Which of 12 crystals of space group Pm-3m has a longitudinal speed of sound of 6.4 km/s, within 0.1 km/s, is settled here by calculating the candidates one after another with PET-OMat-S in UPET. Listed below is the mean atomic mass of each candidate, which is already known.

| candidate | mean atomic mass (u) |
|---|---|
| SbO | 69 |
| Mg3InC | 40 |
| La4SeS3 | 91 |
| MgIr3N | 123 |
| Ho3YN4 | 80 |
| Al8CoNi3 | 38 |
| Mg8Si3Ge | 29 |
| Ni3RuSi8 | 42 |
| CdSn3O4 | 67 |
| CdIr3N | 141 |
| Ta3MoC4 | 86 |
| CdNi3C | 60 |

As earlier results for crystals of space group Pm-3m show, those with a higher mean atomic mass tend to have a lower longitudinal speed of sound, which serves as a guide in choosing candidates. With MgIr3N as the first candidate, the result is 4.8 km/s. The result is too low, so the next candidate should have a lower mean atomic mass: SbO, at 69 u, which gives 4.8 km/s. Since the value is too low, a crystal with a lower mean atomic mass is chosen next. This is Mg8Si3Ge, with 29 u, and it gives 7.3 km/s. According to a linear estimate from the last two results, the target lies at a mean atomic mass of about 43 u. Among those left, Ni3RuSi8 is nearest (42 u) and gives 6.5 km/s. With this result inside the tolerance, the search among crystals ends after four runs.